Which of the crystals of space group P3m1 has the required maximum zone-centre phonon frequency without LO shift

In this exercise, the maximum zone-centre phonon frequency without LO shift of 13 crystals of space group P3m1 is calculated candidate by candidate with PBEsol in GPAW 26.7.0, until one is found at 181 cm⁻¹ within 20 cm⁻¹.

Earlier calculations provide the mean nearest-neighbour distance for every candidate. These values are collected below.

```
candidate    mean nearest-neighbour distance (Å)
LaLuO3                                      2.27
TiTaMo                                      2.71
Al2SbP                                      2.45
BaSrZnAs2                                   2.86
AlGa2As3                                    2.46
SiSn2                                       2.63
GaIn2Sb3                                    2.73
Zn2HgTe3                                    2.65
TaNbC                                       2.18
Zn2CdTe2Se                                  2.57
Zn2Cd2Te3Se                                 2.63
VMo2SiC4                                    1.96
Mg2SeS                                      2.49
```

The choice is guided by a tendency seen in earlier results for crystals of space group P3m1: a larger mean nearest-neighbour distance mostly goes with a lower maximum zone-centre phonon frequency without LO shift.

The first calculation, for Mg2SeS, yields a maximum zone-centre phonon frequency without LO shift of 331 cm⁻¹. This is too high, so a crystal with a larger mean nearest-neighbour distance is taken next: Zn2HgTe3, with a mean nearest-neighbour distance of 2.65 Å. It gives 185 cm⁻¹. This meets the requirement, and the search is complete after two runs.